The aim here is to find the biaxial strain in the (100) plane that gives Zn5Cd5Te8S2 (Cm) a volume per atom of 28.6 Å³ within 0.1 Å³. All calculations were done with PBEsol in the unnamed plane-wave code. Only -1, 0, +1 and +2 % can be used as settings.

I started at 0 %, which gives 29.0 Å³.
At this point the result was too high. It is known that stretching a crystal usually gives it more volume, so the next run used -1 % and gave 28.7 Å³.
This is within the tolerance of the target, so I stopped the search here.